The search covers 8 crystals that contain niobium. For each candidate, GPAW 26.7.0 calculates the minimum direct gap with MS2. The target is 2.42 eV, with a tolerance of 0.05 eV. The crystal structures were relaxed beforehand with PBEsol. The search uses the known mean atomic mass of each candidate, given below.

| candidate | structure | mean atomic mass (u) |
|---|---|---|
| TaNbCu6Te8 | P-42m | 105 |
| NbInO4 | P-4m2 | 45 |
| NbCu3Se4 | P-43m | 75 |
| TaNbN2 | Imm2 | 75 |
| Ta2NbSbO10 | Pm | 53 |
| TaNbO5 | Pmm2 | 51 |
| NbCu3Te4 | P-43m | 99 |
| LaNbO4 | P-4m2 | 49 |

The choice of candidates is guided by earlier results for crystals that contain niobium. In these, the minimum direct gap is mostly smaller when the mean atomic mass is higher. Candidate one is TaNbN2. It yields 0.81 eV. The target is higher than this result. The next choice is NbInO4 (P-4m2), whose mean atomic mass is lower, at 45 u. It gives 2.67 eV. A linear estimate from the last two results points to a mean atomic mass of about 49 u. The closest remaining candidate is LaNbO4, with 49 u. Its result is 2.34 eV. The interval for the wanted mean atomic mass is now bounded by 45 u and 49 u. This interval follows from the results so far and the search rule. No untried candidate lies inside it, so the search ends here. In total, three runs were made. The nearest value came from LaNbO4, at 2.34 eV.